Finding the pressure that gives LiBS2 (R3m) the wanted lattice parameter c

Question: at which pressure does LiBS2 (R3m) reach a lattice parameter c of 18.6916 Å, to within 0.0400 Å? The answer comes from PW91 calculations run in VASP. The available runs cover 0, 2, 4, 6 and 8 GPa, and nothing in between or beyond.

At 2 GPa, the first result is 18.4442 Å. So far the result is too low. We know that pressure usually shortens the lattice parameters, so the search moves to 0 GPa. That run gives 18.6767 Å. That counts as a match for the target, and the search ends here after two runs.